A target ionisation energy among films that contain cadmium

One at a time, 11 films that contain cadmium are calculated with HSEsol in VASP 6.6.1 until one shows an ionisation energy of 4.8 eV, within 0.1 eV. Structural relaxation preceded these calculations and was done with r2SCAN.

Values of the band gap for all candidates are available from earlier calculations and appear below.

```json
[
  {"candidate": "CdO(11-20)", "crystal structure": "wurtzite", "film": "3.6 Å", "band gap (eV)": 2.38},
  {"candidate": "MgCdSe2(11-20)", "crystal structure": "R-3m", "film": "7.9 Å", "band gap (eV)": 1.36},
  {"candidate": "MgCdS2(11-20)", "crystal structure": "R3m", "film": "4.1 Å", "band gap (eV)": 3.81},
  {"candidate": "InCdSbS(11-20)", "crystal structure": "R3m", "film": "11.0 Å", "band gap (eV)": 1.41},
  {"candidate": "MgZn3CdSe5(100)", "crystal structure": "Imm2", "film": "6.1 Å", "band gap (eV)": 2.63},
  {"candidate": "MgZn2CdO4(010)", "crystal structure": "Amm2", "film": "8.0 Å", "band gap (eV)": 0.65},
  {"candidate": "Cd2Pb3Se5(010)", "crystal structure": "C2/m", "film": "9.0 Å", "band gap (eV)": 1.64},
  {"candidate": "Cd2HgTeS2(11-20)", "crystal structure": "P3m1", "film": "6.4 Å", "band gap (eV)": 2.06},
  {"candidate": "Cd5Te4S(11-20)", "crystal structure": "R3m", "film": "9.0 Å", "band gap (eV)": 2.11},
  {"candidate": "CdSiBi2(110)", "crystal structure": "I-42d", "film": "6.9 Å", "band gap (eV)": 0.27},
  {"candidate": "Cd2Hg3Te3Se2(010)", "crystal structure": "Cm", "film": "9.2 Å", "band gap (eV)": 1.53}
]
```

Earlier results for films that contain cadmium show that those with a larger band gap mostly have a higher ionisation energy, which guides the choice among these candidates. To begin with, MgZn2CdO4(010) is calculated and yields 5.6 eV. Since the result is too high, the next candidate has a smaller band gap. This is CdSiBi2(110), at 0.27 eV, and it gives 4.7 eV. Since this is within the tolerance of the target value, this crystal is the one that was looked for, found after two runs.